Among 8 crystals of space group P4/mmm, which one has a density close to 4.5 g/cm³? We accept anything within 0.1 g/cm³. Each run is a PBEsol calculation in VASP. Before any run, we have the mean atomic mass of each candidate. It is listed below.

| candidate | mean atomic mass (u) |
|---|---|
| Ti4CN3 | 30.69 |
| CuSe3 | 75.11 |
| MgZnAg6 | 92.11 |
| Ca2MgSbN | 48.05 |
| K2NbVO6 | 31.80 |
| Ti2Al5Mo | 40.82 |
| Ba2ZrPbO6 | 66.91 |
| La2ZnPbO6 | 64.64 |

Earlier results give us a hint for crystals of space group P4/mmm. Those with a higher mean atomic mass mostly have a higher density as well. We let this guide the choice.

We calculate Ba2ZrPbO6 first and get 7.3 g/cm³. Too high. We move to K2NbVO6, whose mean atomic mass is lower at 31.80 u. That gives 4.5 g/cm³. That result falls inside the tolerance. The search ends here with this crystal, after two runs.